Screening crystals that contain aluminium for a crystal with a given formation energy

To find a crystal among 14 crystals that contain aluminium whose formation energy is -3.02 eV/atom, within 0.10 eV/atom, we run SevenNet-l3i5+D3(BJ) calculations in SevenNet for one candidate at a time. Earlier calculations provide the volume per atom of each candidate, and we list these values here.

| candidate | volume per atom (Å³) |
|---|---|
| GaAlN2 (P3m1) | 10.94 |
| MgAlGaO4 (R3m) | 10.39 |
| Mg2Al2Se5 (P-3m1) | 22.94 |
| Al3InN4 (Amm2) | 11.60 |
| Al2O3 (Pbcn) | 8.40 |
| AlIn4As4P (Cm) | 26.69 |
| ScTa2AlO8 (P2) | 10.97 |
| YScAl2O6 (P-3m1) | 11.11 |
| AlBiO3 (R3c) | 11.01 |
| Al2GaInN4 (P-42m) | 11.84 |
| ScAlInN3 (Imm2) | 10.81 |
| AlGaAg2S4 (I-4) | 21.11 |
| Al2CO (Ima2) | 11.34 |
| InAlN2 (P3m1) | 13.01 |

Earlier results for crystals that contain aluminium show that those with a larger volume per atom mostly have a higher formation energy. This guides the choice of the next candidate. The search opens with Mg2Al2Se5, whose formation energy is -1.02 eV/atom. Being above the target, this points to a smaller volume per atom, so we try Al3InN4 at 11.60 Å³. It yields -1.07 eV/atom. This is too high, so we turn to a crystal with a smaller volume per atom: Al2O3, with 8.40 Å³. It gives -3.02 eV/atom. This crystal is the one we were looking for, found after three runs.